The aim is a crystal among 10 crystals that contain zinc whose density is 5.579 g/cm³, within 0.040 g/cm³. The density is obtained with PET-OMAD-S in UPET for one candidate after another. For each candidate, the mean atomic mass is known in advance:

| candidate | structure | mean atomic mass (u) |
|---|---|---|
| Hf4ZnAl4Ga2Ag | P-1 | 94.5 |
| Zn2TeSe | Cm | 84.3 |
| Mg2ZnO3 | Immm | 27.0 |
| Zn3HgS4 | P-4m2 | 65.6 |
| ZnSnPbSe4 | I-4 | 101.0 |
| Zn3Cd3SnSe7 | R3m | 86.1 |
| Zn3CdTe2Se2 | Pm | 90.2 |
| Zn4Te2SeS | P-42m | 78.5 |
| LiZnPTe3Se | P1 | 80.7 |
| ZnCdP4 | F222 | 50.3 |

Earlier data on crystals that contain zinc show that the density is mostly higher where the mean atomic mass is higher. This holds for crystals that contain zinc and directs the search.

1. For Zn4Te2SeS, the first candidate, the density comes out as 5.375 g/cm³.
2. This is too low, so a crystal with a higher mean atomic mass is next: LiZnPTe3Se, at 80.7 u. It gives 4.712 g/cm³.
3. Contrary to the rule, LiZnPTe3Se leads away from the target. The mean atomic mass alone does not decide the outcome, and the search continues. Since the value is below the target, Hf4ZnAl4Ga2Ag is chosen for its higher mean atomic mass of 94.5 u. Its result is 9.410 g/cm³.
4. The last two results, joined by a straight line, point to a mean atomic mass of about 83.2 u. Zn2TeSe, at 84.3 u, is the closest left and gives 5.584 g/cm³.

The search ends with this crystal, which meets the target of 5.579 g/cm³ after four runs.